At which share of As replaced by P does the formation energy of Al3Ga2InAs6 (Cm) reach -0.340 eV/atom, within 0.005 eV/atom? We answer this with PBEsol calculations in the unnamed plane-wave code. The setting can take the values 0, 16.7, 66.7, 83.3 and 100 %, and runs at intermediate settings are not possible.

Starting from 16.7 %, the calculation returns -0.353 eV/atom.

The first value is too low, and one point gives no direction. The run at 0 % returns -0.337 eV/atom.

With this, the target is met and the search is complete.